Using PBE0@PBE in GPAW 26.7.0, we look for the biaxial strain in the (001) plane at which the band gap of CsLiSnN2 (P-4m2) equals 2.30 eV to within 0.01 eV. All structures used here were first relaxed with PBEsol. We can run the calculation at -0.5, 0, +0.5 and +1 %, and at no other setting.

The search begins at 0 %, with a result of 2.23 eV. The value is below the target. With only one point we cannot tell the direction, so we try +0.5 % next and get 2.17 eV. A linear estimate from the last two runs puts the target near -0.58 %. We run at -0.5 %, the closest setting available, and get 2.29 eV. This is within the tolerance, so the search ends here.

The runs discussed above are listed in the table that follows, in the order they were performed.

\begin{tabular}{lr}
\hline
strain (\%) & band gap (eV) \\
\hline
0 & 2.23 \\
0.5 & 2.17 \\
-0.5 & 2.29 \\
\hline
\end{tabular}